### Dependence of the electron affinity of GeBiTe3 (P-31m) on number of layers

Calculations with LDA in CP2K were used to establish at which number of layers the electron affinity of GeBiTe3 (P-31m) comes to 4.71 eV, with a tolerance of 0.01 eV. The geometries were taken from an earlier relaxation with r2SCAN+D3(BJ). Calculations are available only at 1, 2, 3 and 4 layers.

The search was started at 2 layers, where a value of 4.63 eV was obtained. Being below the target, this value calls for a second run to show which way to go. At 4 layers, 4.73 eV was obtained. Since the target is bracketed by the runs at 2 layers and 4 layers, the next run was placed at 3 layers, giving 4.71 eV. The required value of 4.71 eV is reproduced within the tolerance. No further settings were tried.

For reference, the runs described above are tabulated below in order of execution.

```
layers  electron affinity (eV)
2                         4.63
4                         4.73
3                         4.71
```